Our goal: tune the share of Hf replaced by Nb until the lattice parameter a of HfAl (P4/mmm) comes to 3.0058 Å, to within 0.0020 Å. Each run is a PET-MAD-S 1.6 calculation done in UPET. Keep in mind that runs are possible only at 0, 6.25, 12.5 and 25 %, and at no other setting.

A first run at 25 % gives 2.9597 Å. Starting at the edge of the available settings gave a value below what we want. Nothing lies past that edge, so the search can only continue inward, with 12.5 %. That run gives 2.9817 Å. That step went the right way but not far enough, so we go on to 6.25 %. It gives 2.9926 Å. The direction was right, the step was too small. So we continue to 0 % and get 3.0045 Å. That falls within the tolerance, so we are done.